Which of 14 crystals of space group P3m1 that contain nitrogen has a phonon-limited resistivity at 300 K of 12 μΩ cm, within 2 μΩ cm? To answer this, we calculate the phonon-limited resistivity at 300 K with PBEsol in the unnamed code, one candidate at a time.

We begin with what is already known. Earlier calculations provide the Drude plasma energy for every candidate, and these values are collected here.

| candidate | Drude plasma energy (eV) |
|---|---|
| NbW2CN2 | 4.34 |
| In3AsN2 | 2.31 |
| ZrMoN | 4.47 |
| Zr2NbCN2 | 6.50 |
| TaNb2CN2 | 3.85 |
| HfMoCN | 3.53 |
| Hf2NbC2N | 4.82 |
| HfNbN | 2.61 |
| NbVN2 | 3.24 |
| Ta3VN2 | 5.30 |
| Zr2HfC2N | 5.21 |
| TiMoN | 4.90 |
| Zr2HfCN2 | 7.13 |
| Ta3NbN2 | 5.97 |

The choice is guided by earlier results for crystals of space group P3m1 that contain nitrogen. In these, a higher Drude plasma energy mostly comes with a lower phonon-limited resistivity at 300 K.

First we calculate Ta3NbN2 and obtain 15 μΩ cm. This is above the target. A higher Drude plasma energy should help. Zr2NbCN2 has a Drude plasma energy of 6.50 eV, and its result is 25 μΩ cm. Contrary to the rule of thumb, Zr2NbCN2 takes us further from the target. This shows that the Drude plasma energy is not the only thing that matters, and we go on. As the value is too high, the next candidate should have a higher Drude plasma energy. For Zr2HfCN2, with 7.13 eV, the calculation gives 14 μΩ cm. With 14 μΩ cm, Zr2HfCN2 reaches the target of 12 μΩ cm, after three runs in all.